The aim is to find the share of Cd replaced by Hg that brings the formation energy of Zn2Cd3Te5 (Imm2) to -0.3602 eV/atom, with a tolerance of 0.0100 eV/atom. Runs were done with r2SCAN in GPAW. The available settings are limited to 0, 33.3, 66.7 and 100 %.

The initial run was done at 0 % and yields -0.5576 eV/atom.
A result that is too low at the edge of the range leaves only one direction open. Accordingly, 33.3 % was chosen next, giving -0.4893 eV/atom.
A straight line through the last two runs reaches the target at about 96 %. The nearest available setting is 100 %, which gives -0.3544 eV/atom.
That lies within the tolerance, and no further runs were needed.